We ask at which biaxial strain in the (001) plane the density of NbWO4 (Cmmm) reaches 8.115 g/cm³, within 0.020 g/cm³, and answer this with PBE calculations in the unnamed plane-wave code. Runs are available at 0, +1, +2 and +3 % and at no other settings.

At +1 %, the starting point, the result is 8.009 g/cm³. The value so far is too low. Since stretching a crystal usually lowers its density, the next run moved to 0 %, which gave 8.111 g/cm³. The result falls within the tolerance, so this setting is the one we keep.